**Selection among films with (100) faces by density of states near the Fermi level**

Among 10 films with (100) faces, one with a density of states near the Fermi level of 0.76 states/eV per atom, within 0.02 states/eV per atom, is sought. Calculations use PBEsol in Quantum ESPRESSO, one candidate per run.

For each candidate, mean nearest-neighbour distance is already available from earlier calculations:

| candidate | crystal structure | film | mean nearest-neighbour distance (Å) |
|---|---|---|---|
| VMnSi4(100) | C2/m | 3.8 Å | 2.4293 |
| TiCrO4(100) | Cmmm | 12.7 Å | 1.8323 |
| AlIn2Sb2N(100) | I-4m2 | 4.1 Å | 2.3549 |
| ZrHf5N6(100) | C2/m | 6.8 Å | 2.1914 |
| Zr4CN(100) | Cmmm | 7.6 Å | 2.2387 |
| LaRh2B2C(100) | I4/mmm | 3.9 Å | 1.8546 |
| TiNiSi2(100) | Pmn2_1 | 9.5 Å | 2.3813 |
| LaCoAgGe2(100) | I-4m2 | 8.4 Å | 2.5230 |
| Hf4CN2(100) | I-4m2 | 6.8 Å | 2.2012 |
| LaMnSi(100) | P4/nmm | 10.0 Å | 2.4905 |

Within films with (100) faces, earlier results link a larger mean nearest-neighbour distance to a higher density of states near the Fermi level in most cases. The selection relies on this.

Candidate 1: TiCrO4(100). Result: 0.38 states/eV per atom.

The last value is too low. Moving to a larger mean nearest-neighbour distance, the next candidate is ZrHf5N6(100), with 2.1914 Å. It gives 0.35 states/eV per atom.

Contrary to expectation, the result for ZrHf5N6(100) moved away from the target. This shows that the mean nearest-neighbour distance does not account for everything. The search continues from here. To raise the value, a crystal with a larger mean nearest-neighbour distance is taken: LaCoAgGe2(100), at 2.5230 Å. Its result is 0.77 states/eV per atom.

This crystal meets the target of 0.76 states/eV per atom within tolerance. The search ends after three runs.